The aim is to find, among 11 crystals of space group C2/m, one with a net spin moment per atom of 0.18 μB, within 0.02 μB. We calculate the net spin moment per atom for one candidate at a time with vdW-DF-cx in SIESTA.

Earlier calculations have already provided the mean nearest-neighbour distance for all candidates. They are:

```
candidate     mean nearest-neighbour distance (Å)
FeCuO2                                      1.875
Sr3CdFe2O6                                  2.107
Li2IrO3                                     1.887
NiCuO2                                      1.864
Ba2LaRuO6                                   2.159
ScFeBi2O6                                   2.020
MnCl2                                       2.510
AlFeBi2O6                                   2.003
Ba3CdFe2O6                                  2.159
Ba2SrCdFe2O6                                2.139
FeRuBi2O6                                   2.040
```

Among crystals of space group C2/m, a larger mean nearest-neighbour distance has mostly gone with a larger net spin moment per atom in earlier results, and the search uses that as a guide.

A first calculation for Sr3CdFe2O6 gives a net spin moment per atom of 0.51 μB. That is too high, so next comes a crystal with a smaller mean nearest-neighbour distance: NiCuO2, at 1.864 Å. It gives 0.00 μB. The last two results, joined by a straight line, point to a mean nearest-neighbour distance near 1.950 Å. Of the remaining crystals, AlFeBi2O6 fits best (2.003 Å). Its result is 0.23 μB. Too high. We move to a smaller mean nearest-neighbour distance and try Li2IrO3 (1.887 Å), which gives 0.17 μB. That fits, so the search stops with this crystal.